Among 11 crystals that contain lithium, we look for a minimum direct gap of 3.86 eV, within 0.10 eV. Calculations with PBE in FLEUR MaX-R8.1 handle one candidate at a time. The geometries used here were relaxed in advance with PBEsol.

The following table lists the known mean atomic mass of each candidate:

\begin{tabular}{lrr}
\hline
candidate & structure & mean atomic mass (u) \\
\hline
Cs2LiGaCl6 & R-3m & 55.52 \\
Li2VCuS4 & P-42m & 32.08 \\
CaLiSb & P4/nmm & 56.26 \\
LiBrF6 & R-3 & 25.10 \\
Li2ScRhO4 & P-3m1 & 28.22 \\
LiYS2 & R-3m & 39.99 \\
LiZnF3 & cubic perovskite & 25.86 \\
LiAu7O4 & C2/m & 120.81 \\
LiIO3 & P6\_3 & 36.37 \\
Li2CuSb & F-43m & 49.80 \\
Li3Bi & Fm-3m & 57.45 \\
\hline
\end{tabular}

For crystals that contain lithium, the mean atomic mass and the minimum direct gap tend to move in opposite directions. Earlier results show that a higher mean atomic mass mostly means a smaller minimum direct gap. The search follows that hint. The first candidate is LiAu7O4. Its minimum direct gap comes out at 0.47 eV. The result is too low. The next pick is Li3Bi, with a lower mean atomic mass of 57.45 u. It returns 1.10 eV. The result falls short. We turn to a crystal with a lower mean atomic mass: LiBrF6, at 25.10 u. Its result is 3.79 eV. This crystal matches 3.86 eV closely enough. The search is over.